**A scan over the biaxial strain in the (0001) plane to reach a wanted strain normal to the plane for CdH2O2 (P-3m1)**

This search asks which biaxial strain in the (0001) plane gives CdH2O2 (P-3m1) a strain normal to the plane of −0.813 %, within 0.080 %. The calculations are done with MACE-MPA-0+D3(BJ) in MACE. Runs can be done at -1, -0.5, +0.5 and +1 %, but not at any setting in between or beyond.

The first run, at +0.5 %, gives −0.406 %. Physics helps here: a crystal that is stretched in a plane usually gets thinner across it. As the current value is too high, we move to +1 %. The result is −0.823 %. That falls close enough to −0.813 %, and the search is done. Exactly −0.813 % would correspond to about +0.988 %, interpolating between the runs.